## Solving for biaxial strain in the (001) plane at a prescribed density of Ge4SnTe5 (Cm)

For Ge4SnTe5 (Cm), which biaxial strain in the (001) plane gives a density of 5.73 g/cm³ within 0.01 g/cm³? Calculations with PBE in CP2K decide. Restriction: the setting is limited to -1.2, 0, +1.2 and +2.4 %.

First result, at 0 %, is 5.78 g/cm³. It is known that stretching a crystal usually lowers its density. With the value too high, the search moves to +1.2 %, which gives 5.73 g/cm³. That meets the target: +1.2 %, with 5.73 g/cm³, after two runs.